For KLaSn2O6 (P4/mmm), the band gap depends on the shear strain between [110] and [001]. Runs with PBEsol in VASP 6.6.1 find the shear strain between [110] and [001] that gives 1.458 eV, within 0.004 eV. The choice of setting is limited to 0, +2.25, +4.5 and +6.75 %.

Run 1 is at +6.75 %. It gives 1.367 eV. Run 1 was at an end of the available range. The value was too low. The search continues on the one remaining side. Setting +4.5 % gives 1.415 eV. A linear estimate from the last two runs gives about +2.5 %. The run is made at +2.25 %, the nearest setting. Result: 1.446 eV. Right direction, too short a step. Next run further on, at 0 %: 1.456 eV. This lies within the tolerance. The search is complete after four runs.